### Strain along [0001] under uniaxial stress required for a given volume per atom of SiC (wurtzite)

Calculations with PET-MAD-S 1.6 in UPET 0.3.1 determine which strain along [0001] under uniaxial stress brings the volume per atom of SiC (wurtzite) to 10.16 Å³, within 0.02 Å³. For this search, runs are limited to -2.4, -1.2, 0, +1.2 and +2.4 %.

Run 1 is made at −1.2 %. Result: 10.27 Å³. With the result too high, the search turns to the side indicated by physics: stretching a crystal usually gives it more volume. Accordingly, −2.4 % is run next and returns 10.17 Å³. That lies within the tolerance, so no further run is needed. Total: two runs.